The in-plane stress of ScGe (Cmcm) as a function of biaxial strain in the (100) plane

We want to find the biaxial strain in the (100) plane at which ScGe (Cmcm) has an in-plane stress of 1.0 GPa, to within 0.2 GPa. The calculations use PBEsol in GPAW. Keep in mind that the runs are limited to -1, -0.5, +0.5 and +1 %.

At -0.5 %, the first result is -1.0 GPa. The current value is too low. From physics, more stretching needs more tensile stress, so the search moves on to +1 %. The result is 1.8 GPa. Going by a straight line through the two latest runs, the target sits at about +0.57 %. We run at +0.5 % and obtain 0.9 GPa. That meets the target, so we stop after three runs.

Here are all of these runs together, in the order in which we did them.

\begin{tabular}{lr}
\hline
strain (\%) & in-plane stress (GPa) \\
\hline
-0.5 & -1.0 \\
1 & 1.8 \\
0.5 & 0.9 \\
\hline
\end{tabular}